Finding the biaxial strain in the (0001) plane that gives Al3AsPN (P3m1) a desired mean nearest-neighbour distance

At which biaxial strain in the (0001) plane does the mean nearest-neighbour distance of Al3AsPN (P3m1) come to 2.153 Å, within a tolerance of 0.001 Å? To answer this, a series of PBEsol calculations was run in GPAW 26.7.0. Calculations are available only at -1, 0, +1 and +2 %, so the answer can be given only in terms of these settings.

At +2 %, the initial run produces 2.169 Å. The value obtained so far is too high, and since stretching a crystal usually moves its atoms apart, the next run was placed at +1 %, which gave 2.160 Å. From a straight line through the last two results, the target should be reached at about +0.2 %, and the run at the nearest available setting, 0 %, yields 2.153 Å. This lies within the tolerance of the target, and the search therefore ends here.